**Searching crystals of the Cu3Au type that contain platinum for a wanted volume per atom**

Here the search runs over crystals, not settings: 10 crystals of the Cu3Au type that contain platinum, each calculated in turn with AM05 in VASP 6.6.1, until one has a volume per atom of 15.109 Å³ within 0.100 Å³. Here are the candidates with their known mean atomic mass:

<table>
<tr><th>candidate</th><th>mean atomic mass (u)</th></tr>
<tr><td>YPt3</td><td>169</td></tr>
<tr><td>NiPt3</td><td>161</td></tr>
<tr><td>Ni3Pt</td><td>93</td></tr>
<tr><td>CoPt3</td><td>161</td></tr>
<tr><td>Co3Pt</td><td>93</td></tr>
<tr><td>MnPt3</td><td>160</td></tr>
<tr><td>AgPt3</td><td>173</td></tr>
<tr><td>ZnPt3</td><td>163</td></tr>
<tr><td>ScPt3</td><td>158</td></tr>
<tr><td>AlPt3</td><td>153</td></tr>
</table>

In earlier results for crystals of the Cu3Au type that contain platinum, the volume per atom mostly rises with the mean atomic mass, so a higher mean atomic mass points to a larger volume per atom. This guides our choice.

We start with MnPt3. Its volume per atom comes out as 14.411 Å³. The result is below the target, so we move to a higher mean atomic mass. The crystal AgPt3, at 173 u, gives 15.177 Å³. So this is the crystal we wanted, found after two runs.